The question is which biaxial strain in the (001) plane brings the in-plane stress of CoNi4Si10 (I4/mmm) to 1.3 GPa, within 0.3 GPa. It is answered by PET-OMat-S calculations carried out with UPET. Runs are available at -2, -1, +1 and +2 % and at no intermediate or further settings.

Starting at -1 %, the calculated value is -1.4 GPa. So far the result is too low. From physics, more stretching needs more tensile stress. Accordingly, +1 % was run next, and it gave 1.5 GPa.

The target is reached at +1 %, where the value is 1.5 GPa. The interpolated setting that gives exactly 1.3 GPa is about +0.86 %.